Which of the crystals that contain oxygen has the wanted mean nearest-neighbour distance

Our goal is a crystal with a mean nearest-neighbour distance of 2.49 Å, allowing 0.02 Å either way. There are 13 crystals that contain oxygen to choose from, and each calculation, done with MS2 in VASP, covers one of them.

Each candidate's mean atomic mass is known in advance and listed here.

```
candidate         structure  mean atomic mass (u)
ScNbPb2O6              Amm2                  64.8
SiO2               P6_3/mmc                  20.0
CuBiTeO              P4/nmm                 104.0
YScSi2O7                 C2                  27.5
PbTiO3                 Amm2                  60.6
ZrGeO4               Pmn2_1                  38.0
LuYO3                  P3m1                  62.4
BaTiO3                 Amm2                  46.6
Mg5CdO6                C2/m                  27.5
Ba2HfGeO6            P4/mmm                  62.2
TaO               rock salt                  98.5
LaAlO3     cubic perovskite                  42.8
ZrSi2GeO8              C2/m                  29.0
```

Earlier results for crystals that contain oxygen show that those with a higher mean atomic mass mostly have a larger mean nearest-neighbour distance. We use this to guide the choice.

1. Our first calculation is for TaO, and it gives a mean nearest-neighbour distance of 2.23 Å.
2. Being below the target, the result points to a higher mean atomic mass. For CuBiTeO (mean atomic mass 104.0 u), the calculation gave 2.48 Å.

The result is close enough, so the search can stop here with this crystal.